**The lattice parameter a of Ba2CuI2Cl4 (I4/mmm) as a function of pressure**

At which pressure does the lattice parameter a of Ba2CuI2Cl4 (I4/mmm) reach 7.2934 Å, within 0.0100 Å? We answered this with calculations using PET-OMat-S in UPET. The available runs are restricted to 0, 1, 2, 3 and 4 GPa, and intermediate settings were not computed.

The first run, at 0 GPa, gives 7.6091 Å. The value so far is too high, and since pressure usually shortens the lattice parameters, the next run moved to 1 GPa, which gave 7.4934 Å. A straight line through the last two runs reaches the target at about 2.7 GPa. The nearest available setting is 3 GPa, which gives 7.3225 Å. The last step helped but did not go far enough, so 4 GPa, further along, came next and gave 7.2550 Å. Since the target of 7.2934 Å lies between the results for 3 GPa and 4 GPa, which are neighbours among the available settings, and neither is within the tolerance, the search finds no suitable setting. The best is 3 GPa with 7.3225 Å. A straight line through both results meets the target near 3.4 GPa.